### Finding the biaxial strain in the (0001) plane that gives Al2S3 (R-3c) a chosen volume per atom

Problem: find the biaxial strain in the (0001) plane for which the calculated volume per atom of Al2S3 (R-3c) lies within 0.1 Å³ of 17.9 Å³. Method: PBE, in VASP. Only the following settings are available for runs: -3, -1.5, 0, +1.5 and +3 %.

At 0 %, the starting point, the result is 17.5 Å³. The value so far is too low. Since stretching a crystal usually gives it more volume, the next setting should be +1.5 %. The run at +1.5 % gives 17.9 Å³. That is within the tolerance, and the search is complete.